MgZnO2 (P3m1): setting the strain normal to the plane by means of the biaxial strain in the (0001) plane

The question is at which biaxial strain in the (0001) plane the strain normal to the plane of MgZnO2 (P3m1) reaches 0.95 %, within 0.10 %. Calculations with PET-OMat-S in UPET provide the answer. Only the settings -1, -0.5, +0.5 and +1 % can be examined, as the runs are restricted to these values.

The first calculation, at +1 %, gives −1.06 %.

It is known that a crystal that is stretched in a plane usually gets thinner across it. As the result so far was too low, the search continued with −0.5 %, yielding 0.49 %.

According to a linear estimate from the last two runs, the target lies near −0.95 %. At −1 %, the nearest setting available, the calculation yields 0.96 %.

This is close enough to the target of 0.95 %, and the search ended after three runs.